At which biaxial strain in the (001) plane does the Fermi velocity of SnP (I4mm) reach 14.079 ×10⁵ m/s, within 0.030 ×10⁵ m/s? We answer this with WC calculations in Quantum ESPRESSO. Keep in mind that runs are possible only at -3, -2, -1 and 0 %.

Our first calculation is at 0 %. It gives 13.470 ×10⁵ m/s. The first run used a setting at one end of the range, and its value came out too low. That leaves only settings on one side, so the next run uses -1 %, which gives 13.780 ×10⁵ m/s. From the last two runs, a straight line suggests -2.0 %. We take the nearest available setting, -2 %, and obtain 13.998 ×10⁵ m/s. The direction was right, the step too short. At -3 %, further on, the result is 14.097 ×10⁵ m/s. Since this lies within the tolerance, we stop here. If we interpolate between the runs, the value of exactly 14.079 ×10⁵ m/s falls at about -2.82 %.

Here are the runs from this section once more, in the order in which they were done.

```
strain (%)	mean Fermi velocity (×10⁵ m/s)
0	13.470
-1	13.780
-2	13.998
-3	14.097
```